To find the biaxial strain in the (100) plane at which the density of states near the Fermi level of Zr2TeN (Pmm2) comes to 0.551 states/eV per atom, give or take 0.008 states/eV per atom, I did a series of r2SCAN runs in VASP. The crystal structures were relaxed with PBE before these calculations. Runs are possible at -3, -1.5, 0, +1.5 and +3 % and at no other settings.

Starting at 0 %, I get 0.534 states/eV per atom. Too low so far. With only one point the direction is unclear, so the second run is at +1.5 %, giving 0.553 states/eV per atom. This lies within the tolerance, which ends the search after two runs. An interpolation between the runs puts exactly 0.551 states/eV per atom at about +1.34 %.